Our task is to find the pressure at which Ga2In2Se3S (P3m1) has a lattice parameter c of 15.800 Å, within 0.020 Å. We shall do this by running PET-MAD-S 1.6+D3(BJ) calculations in UPET. Each calculation has to use one of the settings listed here: 0, 0.5, 1 and 2 GPa.

Our first calculation is at 0 GPa. The result is 16.259 Å. So far the value is too high. Since pressure usually shortens the lattice parameters, the next setting to try is 0.5 GPa, which gives 16.124 Å. Using a linear estimate based on the last two runs, the target should lie at about 1.70 GPa. We try 2 GPa, the nearest available setting, which gives 15.811 Å. The result is close enough to the target value of 15.800 Å, so no further runs are needed.